The question is which of 11 crystals that contain tantalum reaches a formation energy of −0.3875 eV/atom, to within 0.0600 eV/atom. Each candidate is calculated in turn using LDA in SIESTA.

The table below lists the mean nearest-neighbour distance of every candidate, taken from earlier calculations.

| candidate | structure | mean nearest-neighbour distance (Å) |
|---|---|---|
| Ta2W2CN3 | Cm | 1.96 |
| TaNb5W6 | Cm | 2.73 |
| TaN | NiAs type | 2.18 |
| Ta3NbC4 | C2/m | 2.20 |
| TaMoTe4 | P-6m2 | 2.75 |
| TaBiC2 | R3m | 2.11 |
| Ta2MoN3 | P-6m2 | 2.19 |
| TaAlO4 | C2/m | 1.85 |
| Ta3Mo5 | Pmmm | 2.72 |
| TaW3Se8 | Imm2 | 2.54 |
| TaMoN | P3m1 | 2.11 |

The choice was guided by earlier results for crystals that contain tantalum, among which those with a larger mean nearest-neighbour distance mostly also have a higher formation energy. Ta2MoN3 is calculated first, with a result of −1.4912 eV/atom. Too low, so a crystal with a larger mean nearest-neighbour distance is tried: TaW3Se8, at 2.54 Å, which gives −0.5943 eV/atom. A straight line through the last two results suggests a mean nearest-neighbour distance near 2.62 Å. Of those remaining, Ta3Mo5 (2.72 Å) is closest, and it gives −0.1308 eV/atom. The target was −0.3875 eV/atom. Judging by the results and the guiding rule, this requires a mean nearest-neighbour distance from 2.54 Å to 2.72 Å. No candidate left to try has a value in this window, so the search stops. The nearest value found was −0.5943 eV/atom, for TaW3Se8.